This brief searches 14 crystals that contain arsenic for one whose longitudinal speed of sound is 7.003 km/s, to within 0.100 km/s. Each candidate is calculated in turn with PET-MAD-S 1.6, using UPET 0.3.1.

The table below lists the mean atomic mass of each candidate, which is already known.

```
candidate	structure	mean atomic mass (u)
GaInSbAs	R3m	95.3
InBSbAs	R3m	80.6
Ba2Cd2BiAsF2	P4mm	102.7
Al5InSbAs5	Pm	62.2
Ga4SbAs2P	R3m	72.7
Al5InAs5P	Pm	54.6
AlIn4SbAsP3	Pm	77.6
Al3Ga3AsP5	P3m1	43.3
Ga2In2Sb3As	Pm	101.2
AlIn2AsN2	Cm	59.9
LiSn2As2	R-3m	78.8
Si2As2O	Cmc2_1	44.4
KAsTe2	P4/mbm	92.3
Al3AsPN	P3m1	33.5
```

Earlier results indicate that, for crystals that contain arsenic, the longitudinal speed of sound is mostly lower where the mean atomic mass is higher. The choice of candidates follows this pattern.

We start with GaInSbAs, which gives 4.007 km/s.

This is too low, so a crystal with a lower mean atomic mass is tried next: Al3Ga3AsP5, whose mean atomic mass is 43.3 u. It gives 6.392 km/s.

The value falls short of the target, so the next choice is Al3AsPN, whose mean atomic mass is lower at 33.5 u. Its result is 7.032 km/s.

This crystal is the one that was looked for, and the search ends here.